We want to find the biaxial strain in the (001) plane at which Zn2SeS (P-4m2) has a density of 4.763 g/cm³, within 0.004 g/cm³. To find it, we use calculations with r2SCAN, carried out in VASP. Calculations are available only at the following settings: 0, +0.75, +1.5 and +2.25 %.

The search begins at +0.75 %, where the result is 4.733 g/cm³.
The value so far is too low. Since stretching a crystal usually lowers its density, the next setting should lie on the side this indicates, so we try 0 %. It gives 4.761 g/cm³.
This lies close enough to the target, and we stop here.